The goal is a bulk modulus of 151 GPa, with a tolerance of 5 GPa, among 13 crystals of 5 elements. We work through them one by one with PET-OMat-S calculations in UPET. So before starting, here is the mean nearest-neighbour distance of each candidate, as found in earlier calculations.

```
candidate               mean nearest-neighbour distance (Å)
Cd2Hg2Te2SeS (Pmm2)                                   2.704
Ba2Ca2HgPd3O8 (P4/mmm)                                2.190
ZrHfNbNiSi4 (Pm)                                      2.485
ZrTi2NbSi6Ge2 (C2)                                    2.591
ZrHfAlAsTe2 (P-4m2)                                   2.868
Y3Sc3FeSbP (Pm)                                       2.810
Zn6Cd2Te2SeS5 (Cmm2)                                  2.457
Mg2Hg6Te6SeS (R3m)                                    2.718
Ni2PtRuSi2Ge2 (P1)                                    2.375
Al5GaSb2As3P (Pm)                                     2.495
BaSrTaAlO6 (F-43m)                                    2.141
Ni2PtRuSi2Ge2 (Pm)                                    2.386
Ga4Ag2As2SeS3 (C2)                                    2.426
```

Among crystals of 5 elements, a larger mean nearest-neighbour distance has mostly gone with a lower bulk modulus in earlier results, so we can use the mean nearest-neighbour distance as a guide.

1. The first candidate is ZrHfAlAsTe2, which gives 84 GPa.
2. The value is below the target, so we move to ZrTi2NbSi6Ge2, with its smaller mean nearest-neighbour distance of 2.591 Å. It gives 132 GPa.
3. Using a straight line through the two latest results, we'd want a mean nearest-neighbour distance of about 2.481 Å. Among those left, ZrHfNbNiSi4 is nearest at 2.485 Å, and its result is 148 GPa.

That is within the tolerance, so this crystal is the one we were looking for, found after three runs.